Which biaxial strain in the (001) plane gives GaInSeS (Pmn2_1) the wanted effective hole mass

Runs with r2SCAN in VASP determine at which biaxial strain in the (001) plane the effective hole mass of GaInSeS (Pmn2_1) equals 0.72 mₑ, within 0.01 mₑ. Our setup supports runs at -2, -1, 0 and +1 % only.

The search begins at 0 %, with a result of 0.69 mₑ.

The first result falls short of the target, but one point does not fix the direction. A run at +1 % gives 0.71 mₑ.

That is within the tolerance, which ends the search after two runs.